Of 10 crystals of space group Pmm2 that contain oxygen, the aim was to identify one with a formation energy of −1.9964 eV/atom, to within 0.0400 eV/atom. The formation energy was obtained with PBE+D3(BJ) in VASP, candidate by candidate.

For each candidate, the volume per atom from earlier calculations is collected in the table below.

```
candidate  volume per atom (Å³)
Sn3PbO4                  18.137
HfTiGe2O8                11.182
ZrGePb2O6                13.780
TiHgCl2O2                18.464
ZrTaGe2O8                10.791
MgPbI2O2                 23.866
TiCdCl2O2                18.147
ZrHfNb2O8                10.824
TiZnCl2O2                16.688
ZnSn3O4                  17.372
```

Previous results for crystals of space group Pmm2 that contain oxygen indicated that the volume per atom and the formation energy mostly rose together, with a larger volume per atom usually meaning a higher formation energy. This informed the selection.

First, ZrHfNb2O8 was calculated, with a result of −2.9483 eV/atom.

This was too low, so a crystal with a larger volume per atom was tried next: Sn3PbO4, with a volume per atom of 18.137 Å³. It gave −1.3240 eV/atom.

From the last two results, a straight line suggested a volume per atom of about 15.110 Å³. Among those left, ZrGePb2O6 was nearest at 13.780 Å³, and its result was −2.0105 eV/atom.

This crystal therefore matched the target of −1.9964 eV/atom, and the search was complete after three runs.